Using RPBE in VASP 6.6.1, we calculate the Fermi velocity of 8 crystals that contain platinum one at a time until one reaches 9.0 ×10⁵ m/s, within 0.3 ×10⁵ m/s.

We already know the mean atomic mass of every candidate, as the table shows.

```
candidate             mean atomic mass (u)
Ga2Pt (antifluorite)                111.51
Pt2Si (I4/mmm)                      139.41
PtGe (zinc blende)                  133.86
PtIrSi2 (P4/mmm)                    110.87
PtSi (CsCl type)                    111.58
Al2PtIr (P4/mmm)                    110.32
FeNi2Pt (P3m1)                       92.08
PtWSi (half-Heusler)                135.67
```

Among crystals that contain platinum, a higher mean atomic mass mostly goes with a higher Fermi velocity, according to earlier results. This guides our next pick.

1. We start with PtIrSi2, whose Fermi velocity comes out at 5.6 ×10⁵ m/s.
2. Too low. A higher mean atomic mass should help, so we try PtGe (133.86 u) and get 8.9 ×10⁵ m/s.

That value matches the target, 9.0 ×10⁵ m/s, and the search ends after two runs.